To find the biaxial strain in the (0001) plane at which Zn3SeS2 (P3m1) has a mean nearest-neighbour distance of 2.3348 Å (within 0.0010 Å), I did a series of PBEsol runs with Quantum ESPRESSO. The set-up only allows runs at -1.5, 0, +1.5 and +3 %, so I can't check any intermediate values.

To begin with I did a run at +3 % and got 2.3520 Å. So far the value had come out too high. As stretching a crystal usually moves its atoms apart, the sensible next step was +1.5 %, and that run gave 2.3435 Å. Fitting a straight line to the last two runs points to about 0.0 %. The run at 0 %, as close to that as the settings allow, gave 2.3344 Å. That falls within the tolerance, so no further runs were needed.